Using PBE in ABINIT 10.8.3, the band gap is calculated for candidates from a set of 12 crystals that contain germanium, one after another, until one reaches 2.727 eV within 0.100 eV. From earlier calculations, the formation energy is known for every candidate. The values are shown below.

```
candidate            formation energy (eV/atom)
Ti4ZnGeC2 (P-6m2)                        -0.721
GeC2O6 (C2)                              -1.042
Si4Ge5Sn (Imm2)                           0.049
Si9Ge (R3m)                               0.007
ZnGeO3 (R-3)                             -1.523
ZnPtGe2 (P-3m1)                          -0.203
SiGeSn2O8 (Cmmm)                         -1.725
Al2Ga2GeO8 (Cm)                          -2.209
ZrSiGe2 (Amm2)                           -0.085
MgZr4GeC2 (P-6m2)                        -0.684
Li2In2SiGe3O12 (P1)                      -1.858
SiGe2Pb3 (P3m1)                           0.320
```

Among crystals that contain germanium, a higher formation energy has mostly gone with a smaller band gap in earlier results, and the search makes use of this.

1. The search begins with MgZr4GeC2, and the calculation gives 0.000 eV.
2. Since the result is below the target, a crystal with a lower formation energy is chosen next. This is Li2In2SiGe3O12, whose formation energy is -1.858 eV/atom, and its result is 2.686 eV.

This is close enough to the target of 2.727 eV, and the search among the crystals ends here.